Boron-doped crystals: selection by change in volume per atom

Objective: a change in volume per atom of −2.691 % ± 0.200 % among 9 boron-doped crystals. Method: GFN1-xTB in tblite, one candidate per run.

Earlier calculations give the following values of distance to the site's neighbours for the candidates.

```
candidate,crystal structure,defect,mean distance to neighbours (Å)
Ti4CN3,P4/mmm,"B-doped, cell of 32 atoms",2.142
SiC4,R3m,"B-doped, cell of 40 atoms",1.917
SiGe4Sn3,P-43m,"B-doped, cell of 32 atoms",2.176
Ti2C,R-3m,"B-doped, cell of 36 atoms",2.179
Ge3Sn,R3m,"B-doped, cell of 28 atoms",2.225
Si2Ge7Sn,R3m,"B-doped, cell of 30 atoms",2.232
SiGe2,C2/m,"B-doped, cell of 24 atoms",2.217
Si7Sn,P-43m,"B-doped, cell of 32 atoms",2.121
Ti2CN,P4/mmm,"B-doped, cell of 32 atoms",2.150
```

Earlier results for boron-doped crystals show that those with a larger distance to the site's neighbours mostly have a smaller change in volume per atom. This guides the choice of candidates.

Run 1: B-doped SiGe2, −4.107 %. This is too low, so a crystal with a smaller distance to the site's neighbours is next: B-doped Ti4CN3, with 2.142 Å. It gives 1.149 %. Linear estimate from the last two points: distance to the site's neighbours about 2.197 Å. The closest remaining candidate is B-doped Ti2C, at 2.179 Å, which yields 0.562 %. Search stopped. Judging by the results and the rule that guided the search, the distance to the site's neighbours of the wanted crystal should lie between 2.179 Å and 2.217 Å. None of the candidates left untried has a distance to the site's neighbours in that range. The closest result came from B-doped SiGe2, at −4.107 %. In total, three runs were made.